# Locating the pressure at which PbTiO3 (cubic perovskite) reaches a set maximum zone-centre phonon frequency without LO shift

The aim is to find the pressure at which PbTiO3 (cubic perovskite) has a maximum zone-centre phonon frequency without LO shift of 463.57 cm⁻¹, to within 4.00 cm⁻¹. Calculations use PBE in SIESTA 5.4.2. We can run the calculation at 0, 2.5, 5 and 7.5 GPa, but not at any other setting.

We start at 2.5 GPa and obtain 475.51 cm⁻¹.
This is too high, and one run does not show which way to go. A second run at 7.5 GPa gives 505.85 cm⁻¹.
The straight line through the last two results meets the target at roughly 0.5 GPa. Running at the nearest setting, 0 GPa, gives 453.50 cm⁻¹.
Between the neighbouring settings 0 GPa and 2.5 GPa, the result passes 463.57 cm⁻¹, but neither setting lands within the tolerance. The best available is 0 GPa, which gives 453.50 cm⁻¹. Interpolating linearly between the two results gives an estimate of about 1.1 GPa.